Using VASP with PBEsol, a series of runs for La4SeS3O4 (Cm) was made to locate the pressure that gives a lattice parameter b of 13.13 Å to within 0.02 Å. Runs are restricted to 0, 2, 4 and 6 GPa.

A value of 13.24 Å is obtained in the first run, at 0 GPa.

So far the result is too high, and pressure usually shortens the lattice parameters. The search therefore moves to 4 GPa, where the value is 13.03 Å.

A straight line through the last two runs reaches the target at about 2.1 GPa. The nearest available setting is 2 GPa, which gives 13.13 Å.

The result meets the target of 13.13 Å within the tolerance, which ends the search.